Searching crystals of space group Cm for a wanted Debye temperature

The task is to find a crystal with a Debye temperature of 672 K among 10 crystals of space group Cm. A result within 10 K counts. We run PET-MAD-S 1.6 in UPET, one candidate at a time.

Before we start, here is the volume per atom of each candidate, taken from earlier calculations.

| candidate | volume per atom (Å³) |
|---|---|
| YSc3InN5 | 12.3 |
| Si5Ge4SnC2 | 18.1 |
| Si3Ge5Sn4 | 26.0 |
| In6Sb5As | 33.8 |
| Si3Ge7 | 22.0 |
| AlGaIn4P6 | 23.8 |
| WMoSbP3 | 16.5 |
| ScGaIn4N6 | 14.6 |
| Zn3HgTe3Se | 28.7 |
| Al6SbAs3P2 | 23.1 |

We can use a trend seen in crystals of space group Cm. Those with a larger volume per atom mostly have a lower Debye temperature. The first candidate is In6Sb5As. Its Debye temperature comes out at 199 K. With the result below the target, the search moved to ScGaIn4N6, whose volume per atom is smaller at 14.6 Å³, and obtained 419 K. Since the value is too low, a crystal with a smaller volume per atom is chosen next. This is YSc3InN5, with 12.3 Å³, and it gives 679 K. This crystal meets the target, 672 K, and we stop after three runs.